A search was made for the biaxial strain in the (010) plane that brought the minimum direct gap of YGa4InN6 (Cm) to 1.04 eV, within 0.02 eV, using calculations with PBE in CP2K. Only the settings 0, +1.2, +2.4 and +3.6 % were accessible to the calculations.

At 0 %, the initial calculation yielded 1.37 eV. Because the opening run sat at an extreme of the range and its result exceeded the target, the search continued from the one side left open. Setting +2.4 % was tried next and yielded 1.21 eV.

Continuing in the same direction, the next calculation was carried out at +3.6 % and gave 1.05 eV. This value satisfied the tolerance set for the target, and the search finished after three runs in total.